For Co6WMo (P-6m2), the question is what pressure gives a lattice parameter a of 5.041 Å, within 0.003 Å. Runs at different settings were calculated in VASP with PBEsol. Calculations can only be carried out at the following settings: 0, 2.5, 5 and 10 GPa.

At 10 GPa, the first calculation gives 4.987 Å. The current result is too low. From physics it is known that pressure usually shortens the lattice parameters. Following this, the next run used 2.5 GPa and gave 5.026 Å. A linear estimate from the last two runs gives about -0.4 GPa. The next run is therefore made at 0 GPa, the nearest available setting, and gives 5.040 Å. This meets the target of 5.041 Å within the tolerance, and the search ends.